The task is to locate the biaxial strain in the (001) plane at which ZrTiO4 (Cmmm) reaches a volume per atom of 11.70 Å³, with a tolerance of 0.03 Å³. Calculations were done with rigid-ion Morse in LAMMPS. Only the following settings can be checked: -2, -1, 0, +1 and +2 %.

Starting at +1 % yields 11.77 Å³.

Current result: too high. It is known that stretching a crystal usually gives it more volume. That points to 0 %, which gives 11.61 Å³.

For the neighbouring settings 0 % and +1 %, the results sit on either side of 11.70 Å³, but neither lies within tolerance. The search closes here without a match. Nearest is +1 % at 11.77 Å³, and linear interpolation suggests about +0.6 %.